## Search over pressure for the lattice parameter c of Cu4SiCO6 (C2)

At which pressure does the lattice parameter c of Cu4SiCO6 (C2) reach 5.6484 Å, within 0.0200 Å? Calculations with PET-OMat-S in UPET answer this. Runs are available only at 0, 2, 4 and 8 GPa.

Starting at 0 GPa gives a value of 5.8221 Å.

So far the value was too high. The next setting, 2 GPa, lies on the side indicated by the fact that pressure usually shortens the lattice parameters. Its result was 5.7400 Å.

A straight line through the last two runs reaches the target at about 4.2 GPa. The nearest available setting, 4 GPa, gives 5.6451 Å.

This lies within the tolerance of the target, so the search ends.